**Dependence of the minimum direct gap of ZnHgO2 (P3m1) on thickness of a film with (11-20) faces**

A target minimum direct gap of 1.318 eV for ZnHgO2 (P3m1), within 0.050 eV, is approached by varying the thickness of a film with (11-20) faces, with each run computed using PBEsol in ABINIT. The search was confined to the discrete settings 5, 6.7, 8.3 and 10 Å.

The search is started at 10 Å, where 0.679 eV is obtained.

The value from the first run at an extreme setting was found to be too low, which left settings on one side only. 8.3 Å was taken next and gave 0.976 eV.

The previous step brought the value closer to the target without reaching it. Continuing to 5 Å gives 1.609 eV.

Since the target lies between the results at 5 Å and 8.3 Å, a run at 6.7 Å is performed next, yielding 1.304 eV.

The target of 1.318 eV is thus met within the tolerance, and no further runs were required.